## Choosing share of P replaced by As to set the volume per atom of AlIn5P6 (Pmm2)

I search for the share of P replaced by As that brings the volume per atom of AlIn5P6 (Pmm2) to 24.702 Å³ ± 0.100 Å³, calculating with r2SCAN in VASP. The settings I can compute are limited to 0, 33.3, 66.7, 83.3 and 100 %.

Starting at 100 %, I get 27.447 Å³. My first run used the setting at one end of the range, and its result came out too high. That leaves only settings on one side, so I ran 83.3 % next, which gives 26.959 Å³.

A straight line through the last two runs reaches the target at about 6 %. The nearest available setting is 0 %, which gives 24.751 Å³. It matches the target of 24.702 Å³ within the tolerance. Search complete.